I looked for a crystal among 14 crystals of space group P6_3/mmc with a density of 6.72 g/cm³ within 0.20 g/cm³, calculating one candidate at a time with r2SCAN in GPAW. The candidates and their known mean atomic masses are as follows.

| candidate | mean atomic mass (u) |
|---|---|
| Pd | 106.42 |
| BaIn2P2 | 85.78 |
| Zr2InN | 77.82 |
| GaSe | 74.35 |
| MgCrN2 | 26.08 |
| MgVN2 | 25.82 |
| Ti2AlC | 33.68 |
| SrTiTe3 | 103.66 |
| CaH2 | 14.03 |
| LiAuSn | 107.54 |
| Ta3Al3C5 | 62.17 |
| GaInO3 | 46.51 |
| NaAuTe | 115.85 |
| Na3Bi | 69.49 |

Earlier results for crystals of space group P6_3/mmc point to a rule that holds for most of them: a higher mean atomic mass goes with a higher density. The candidates were picked on that basis.

For MgCrN2, the first candidate, the result is 5.05 g/cm³.

Below the target. Ta3Al3C5 has a higher mean atomic mass, 62.17 u, and gives 9.27 g/cm³.

The last two results give a linear estimate of about 40.36 u for the mean atomic mass. Among the remaining candidates, GaInO3 is nearest at 46.51 u. It gives 6.63 g/cm³.

This crystal is the one being sought, so the search ends after three runs.